### The biaxial strain in the (0001) plane at which Ga2TeSe (R3m) reaches a desired volume per atom

We look for the biaxial strain in the (0001) plane that brings the volume per atom of Ga2TeSe (R3m) to 26.58 Å³, within 0.04 Å³, using PBEsol+D3 calculations in SIESTA. Only the settings -2.25, -1.5, -0.75 and 0 % are available for calculation.

A first calculation at -2.25 % yields 26.09 Å³. The current value is too low. It is known that stretching a crystal usually gives it more volume, so the search shifts to -1.5 % and finds 26.36 Å³. A linear estimate from the last two results points to about -0.89 %. We run the closest setting, -0.75 %, and get 26.59 Å³. This one is within the tolerance, and the search finishes.